For MnGa (P4/mmm), the thickness of a film with (110) faces that gives a net spin moment per atom of 1.62 μB, within 0.02 μB, is sought with r2SCAN calculations in VASP. The structures used here were relaxed with PBE in advance. Only the settings 3.8, 5.8, 7.7 and 9.6 Å are available for runs.

The search starts at 5.8 Å and gets 1.78 μB.

Too high so far. With a single run the direction is unknown, so 7.7 Å is tried next: 1.68 μB.

Right direction, too short a step. The next run, at 9.6 Å, gives 1.61 μB.

This is within tolerance of the target, 1.62 μB, and the search ends after three runs.